**Screening crystals that contain indium for a target formation energy**

Among 9 crystals that contain indium, we seek one with a formation energy of −0.2712 eV/atom ± 0.0200 eV/atom, computing candidates in turn with MACE-MPA-0 using MACE 0.3.16. From earlier calculations, the candidates have the following mean nearest-neighbour distances:

| candidate | structure | mean nearest-neighbour distance (Å) |
|---|---|---|
| MgIn3 | Cu3Au type | 3.2880 |
| Al2InBSb2AsP | Pmm2 | 2.3526 |
| GaInAg2S4 | Ama2 | 2.3904 |
| AlInAsP | Pm | 2.4559 |
| Mg2AlInP2O10 | P2_1 | 1.6752 |
| InAgTeSe | I2_12_12_1 | 2.7130 |
| InNi2 | P6_3/mmc | 2.5366 |
| InAuSn2 | P-6m2 | 2.9519 |
| ScIn2N3 | P-3m1 | 2.3077 |

Among crystals that contain indium, a larger mean nearest-neighbour distance has mostly gone with a higher formation energy in earlier results, and this guides the search. First, InNi2 is calculated: −0.0256 eV/atom. This is too high, so a crystal with a smaller mean nearest-neighbour distance follows: GaInAg2S4 (2.3904 Å), giving −0.4022 eV/atom. Joining the last two results by a straight line gives a mean nearest-neighbour distance of about 2.4413 Å for the target. AlInAsP, with 2.4559 Å, is nearest and gives −0.3794 eV/atom. The search ends without a match. The results so far and the guiding rule place the wanted mean nearest-neighbour distance between 2.4559 Å and 2.5366 Å, but no untried candidate falls in this interval. The closest result is that of AlInAsP, at −0.3794 eV/atom.